**Finding the biaxial strain in the (001) plane that gives SrLuCuS3 (Cmcm) a chosen mean nearest-neighbour distance**

Here the biaxial strain in the (001) plane serves as the setting to be tuned. The goal is a mean nearest-neighbour distance of 2.4999 Å for SrLuCuS3 (Cmcm), within 0.0020 Å, as calculated with PBE in GPAW 26.7.0. The available runs cover the settings -1.5, 0, +1.5 and +3 %. No other setting can be run.

At 0 %, the result is 2.5127 Å.

It is known that stretching a crystal usually moves its atoms apart. With the current value too high, this fixes the side on which the next setting lies. The run at −1.5 % gave 2.4986 Å.

With this result, the target of 2.4999 Å is met within the tolerance. The search is complete.